## Selecting a candidate by transverse speed of sound from crystals of space group Pmmm

Question: which of 10 crystals of space group Pmmm has a transverse speed of sound of 4.135 km/s, within 0.070 km/s? The transverse speed of sound is calculated for one candidate at a time with HSE06 in the unnamed code. From earlier calculations, the mean nearest-neighbour distance of each candidate is:

| candidate | mean nearest-neighbour distance (Å) |
|---|---|
| VNi4Mo | 2.486 |
| ZrTa3C4 | 2.232 |
| Ta3MoC4 | 2.202 |
| Al4CoNi2Rh | 2.481 |
| Al4CoNi2Ir | 2.484 |
| NiCuPdSb | 2.649 |
| InNiCuPd | 2.662 |
| HfTa3C4 | 2.230 |
| AlNiCuIr | 2.508 |
| VPdPt | 2.671 |

Earlier results for crystals of space group Pmmm show that those with a larger mean nearest-neighbour distance mostly have a lower transverse speed of sound. This guides the choice of candidates. Starting with AlNiCuIr gives a transverse speed of sound of 2.806 km/s. That is too low, so a crystal with a smaller mean nearest-neighbour distance is next: Ta3MoC4, with a mean nearest-neighbour distance of 2.202 Å. It gives 4.246 km/s. Linear estimate from the last two results: a mean nearest-neighbour distance of about 2.226 Å. The closest candidate left is HfTa3C4, at 2.230 Å, which yields 4.099 km/s. Target of 4.135 km/s met. This crystal is the one the search was after.